The task is to find the biaxial strain in the (001) plane at which BaZr2PbO6 (Pmm2) has a mean nearest-neighbour distance of 2.220 Å, to within 0.002 Å. The calculations use PET-MAD-S 1.6 in UPET 0.3.1. Only 0, +1, +2 and +3 % can be chosen as settings for a run.

The first run, at 0 %, gives 2.188 Å. The value so far is too low. Since stretching a crystal usually moves its atoms apart, the next run uses +1 %, which gives 2.200 Å. A linear estimate from the last two runs puts the target near +2.7 %. We run at +3 %, the closest available setting, and get 2.219 Å. With this, we are within the tolerance of the target, and no further runs are needed.